We want the pressure at which KBr (CsCl type) has a minimum direct gap of 4.93 eV, give or take 0.04 eV. To find it we run PBEsol+SOC calculations with FLEUR. The starting point is a set of structures relaxed with PBEsol, a different method from the one behind these results. What we have to work with is a fixed set of settings, namely 0, 2, 4 and 8 GPa.

First we try 0 GPa. That gives 4.09 eV. An extreme setting was tried first, and its value is too low. The search therefore moves to the remaining side, starting with 2 GPa, which yields 4.43 eV.

A straight line through the last two runs reaches the target at about 4.9 GPa. The nearest setting we can use is 4 GPa, and it gives 4.71 eV. The last step helped but fell short, so the next run is at 8 GPa, further along. It gives 4.92 eV. That is close enough, and with four runs made the search is finished.